To find which of 8 crystals that contain sodium has a band gap of 10.16 eV within 0.30 eV, we run mBJ calculations in VASP 6.6.1, one candidate at a time. The geometries were taken from an earlier relaxation carried out with r2SCAN.

For guidance, the table below gives the known mean atomic mass of every candidate.

```
candidate   structure  mean atomic mass (u)
NaLaZrHfO6        I-4                    53
NaLaZrHfO6         Cm                    53
Rb2NaAlF6       Fm-3m                    33
Na2H3CO4F      P2_1/m                    13
KNaIn2Te4        I422                   100
K2NaAlF6        Fm-3m                    24
Cs2NaAlF6       Fm-3m                    43
NaCaHfNbO6      F-43m                    43
```

For crystals that contain sodium, a higher mean atomic mass has mostly gone along with a smaller band gap in earlier results. That trend guides which candidate to try.

Starting with KNaIn2Te4, the calculation gives 1.52 eV.

The value falls short, so we move to Cs2NaAlF6, with a lower mean atomic mass of 43 u, and obtain 10.34 eV.

This is the crystal we were looking for, so the search stops here.